### Which of the crystals of space group P3m1 has the wanted band gap

We look for a crystal among 9 crystals of space group P3m1 with a band gap of 0.4 eV. A result within 0.1 eV counts. Each candidate is calculated on its own with PBE+D3(BJ) in CP2K. The structures used here come from an earlier relaxation with PBE. The following table lists the mean atomic mass of the candidates, which is already known.

| candidate | mean atomic mass (u) |
|---|---|
| Zn8Te3SeS4 | 70 |
| SiC | 20 |
| AlGa2As3 | 65 |
| Cd3SeS2 | 80 |
| Zn2Hg2SeS3 | 88 |
| In8Sb4AsP3 | 98 |
| GaInAs2 | 84 |
| BaAl2SiPb | 85 |
| Mg2Zn4Se5S | 61 |

For crystals of space group P3m1, earlier results show that the mean atomic mass and the band gap mostly move in opposite ways. So a higher mean atomic mass points to a smaller band gap. I chose candidates with this in mind.

1. First we calculate In8Sb4AsP3. It gives 0.0 eV.
2. This is too low. So we pick a crystal with a lower mean atomic mass: BaAl2SiPb, with 85 u. It gives 0.0 eV.
3. The value is too low, so the next crystal needs a lower mean atomic mass. We try Zn8Te3SeS4 (70 u) and get 0.4 eV.

This is within the tolerance. So this crystal is the one, found after three runs.